The aim is to find, among 11 crystals of three elements, a crystal whose formation energy is -1.120 eV/atom to within 0.050 eV/atom. Candidates were calculated one after another using PBE in VASP 6.6.1.

The table below gives, for each candidate, the mean nearest-neighbour distance obtained in earlier calculations.

```
candidate	mean nearest-neighbour distance (Å)
In7Au4Bi (Amm2)	2.887
TiSiS4 (P2)	2.166
AlGaO3 (R3c)	1.901
AlIn3N4 (Pm)	2.039
Ca3SiGe5 (R3)	2.689
La3InC (Pm-3m)	2.839
Ca4SnBi (P4mm)	3.224
Al5InN6 (R3)	1.923
WTeO6 (P4/mmm)	1.911
NiRu2Mo (P-6m2)	2.614
In3Te2S (P-3m1)	2.988
```

In earlier results for crystals of three elements, crystals with a larger mean nearest-neighbour distance have mostly shown a higher formation energy. This observation is used to choose among the candidates. The first candidate is In7Au4Bi, whose formation energy comes out as -0.212 eV/atom. The next candidate is TiSiS4, selected for its smaller mean nearest-neighbour distance of 2.166 Å, since the previous value was too high. Its result is -0.683 eV/atom. To lower the result, a candidate with a smaller mean nearest-neighbour distance is needed. AlGaO3, at 1.901 Å, gives -2.410 eV/atom. The last two results define a straight line. It reaches the target at a mean nearest-neighbour distance of about 2.099 Å. Among those left, AlIn3N4 is closest, at 2.039 Å, and gives -0.219 eV/atom. Linear estimate from the last two results: a mean nearest-neighbour distance of about 1.982 Å. The closest remaining candidate is Al5InN6, at 1.923 Å. It gives -1.123 eV/atom. This is the crystal that was looked for, and the search concludes after five runs.